This search looks for the biaxial strain in the (111) plane that gives BaS (rock salt) a strain normal to the plane of 0.6 %, within 0.1 %. All runs use PBE in CP2K. Runs can only be done at the following settings: -1.5, -0.75, +0.75 and +1.5 %.

The first result, at +0.75 %, is -0.6 %. So far the result is too low. The physics helps here: a crystal that is stretched in a plane usually gets thinner across it. Following that, we go to -0.75 %, which gives 0.6 %. This falls inside the tolerance, so the search is finished.